The aim is to find the pressure giving AuBr (I4_1/amd) an effective hole mass of 0.42 mₑ, accurate to 0.02 mₑ. Each run is a PBE calculation in GPAW. We can run calculations at 0, 2, 4 and 6 GPa and at no other settings.

Starting at 0 GPa, the result is 0.72 mₑ. The first setting tried sits at the edge of the range, and the result was too high. Only settings on one side are left to try. 2 GPa comes next and yields 0.43 mₑ. The result lies within the tolerance, which ends the search after two runs.